The goal is a net spin moment per atom of 3.5 μB for GdAg (CsCl type), give or take 0.1 μB. The question is what share of Gd replaced by Li gets there. We use WC calculations in FLEUR MaX-R8.1 to find out. A separate method, PBEsol, was used earlier to relax the crystal structures. Runs were possible at a fixed set of settings only. These were 0, 25, 50 and 75 %.

We start at 75 %. The result is 0.9 μB.

With 50 %, the value is 1.8 μB. This setting comes next because the first run, at one end of the range, gave a value that was too low. Only one side was left to try.

Fitting a straight line to the last two runs gives about 3 %. So the next run is at 0 %. It gives 3.6 μB.

This is close enough to the target of 3.5 μB. The search stops after three runs.